Finding a wanted mean nearest-neighbour distance among crystals that contain zirconium

The search covers 12 crystals that contain zirconium, with the goal of a mean nearest-neighbour distance of 2.6670 Å to within 0.0400 Å. Candidates are calculated one by one with PBE as implemented in VASP. The following table gives the known mean atomic mass of every candidate.

```
candidate   structure  mean atomic mass (u)
ZrTaC2           R-3m                    74
ZrHfPb2O6      P4/mmm                    78
BaZrGa2Pb2       Amm2                   130
ZrSiGePbO8         P2                    44
ZrHf3O8          Amm2                    63
ZrHfTiN3         P3m1                    60
ZrSnSe4         P-4m2                    88
ZrSi4GeN8          P1                    28
Zr2HfIn       Heusler                   119
ZrSiS4           Cmmm                    41
Ba2ZrTiO6        P4mm                    51
SrZrAl2O6       I-42m                    33
```

For crystals that contain zirconium, earlier results show a general trend: where the mean atomic mass is higher, the mean nearest-neighbour distance is mostly larger. This trend guides the choice.

The first candidate is ZrHfPb2O6, whose mean nearest-neighbour distance comes out as 2.2519 Å.

The result lies below the target, so the search turns to Zr2HfIn, whose mean atomic mass of 119 u is higher. Its calculated value is 3.0674 Å.

The last two results, joined by a straight line, indicate a mean atomic mass of about 99 u. The next candidate is therefore ZrSnSe4, whose mean atomic mass of 88 u is closest, and the calculation gives 2.6867 Å.

This is close enough to the target of 2.6670 Å, and the search among the crystals ends here.